Going through films with (001) faces to match an ionisation energy

Let's search 9 films with (001) faces for one whose ionisation energy comes to 6.34 eV, within 0.09 eV, calculating one candidate at a time with PBE in SIESTA.

Earlier calculations have the mean nearest-neighbour distance for all the candidates, listed below.

| candidate | crystal structure | film | mean nearest-neighbour distance (Å) |
|---|---|---|---|
| Ba2SnO4(001) | I4/mmm | 6.6 Å | 2.3219 |
| CrO2(001) | – | 7 Å, O at the surface | 1.7773 |
| BaWO4(001) | I4_1/a | 6.5 Å | 1.9567 |
| ZnSnO3(001) | C2/m | 12.0 Å | 1.9861 |
| CsCl(001) | rock salt | 10.6 Å | 3.4923 |
| NaLuO2(001) | I4_1/amd | 7.5 Å | 2.2247 |
| Sr2ZrHfO6(001) | P2_1/c | 5.9 Å | 2.0923 |
| TiO2(001) | P4_2/mnm | 4.4 Å | 1.8811 |
| ZrO2(001) | I4_1/amd | 13.5 Å | 2.0871 |

Earlier results for films with (001) faces show that those with a larger mean nearest-neighbour distance mostly have a lower ionisation energy, so we use that to choose.

1. The search opens with CsCl(001), with an ionisation energy of 5.54 eV.
2. This undershoots. The search turns to NaLuO2(001), whose mean nearest-neighbour distance is smaller at 2.2247 Å. The result is 4.18 eV.
3. That didn't go as expected. With NaLuO2(001) we landed further from the target, so clearly the mean nearest-neighbour distance isn't all that matters. To raise the value, the next choice has a smaller mean nearest-neighbour distance: CrO2(001), with 1.7773 Å, giving 6.28 eV.

So this is the crystal we were looking for.